Screening crystals of two elements for a target band gap

Calculations with PBE0 in VASP were made one candidate at a time to find which of 10 crystals of two elements had a band gap of 6.2 eV, with a tolerance of 0.2 eV. Before these calculations, the structures had been relaxed with a different method, r2SCAN.

Already known for all candidates was the mean atomic mass, as shown in the following table.

| candidate | structure | mean atomic mass (u) |
|---|---|---|
| Al2O3 | Pbcn | 20 |
| Y2O3 | Pbcn | 45 |
| CdS | wurtzite | 72 |
| CdSe | zinc blende | 96 |
| V2O5 | Pmmn | 26 |
| MgSe | NiAs type | 52 |
| In2O3 | Pbcn | 56 |
| GeO2 | P3_221 | 35 |
| SiSn | P-6m2 | 73 |
| ZrO2 | rutile | 41 |

In choosing among the candidates, use was made of earlier results for crystals of two elements: those with a higher mean atomic mass had mostly shown a smaller band gap. Starting with Al2O3, the calculation gave 8.3 eV. Too high a value led to ZrO2, whose mean atomic mass of 41 u was higher. The calculation gave 6.0 eV. With this, the crystal in question had been found, and the search concluded.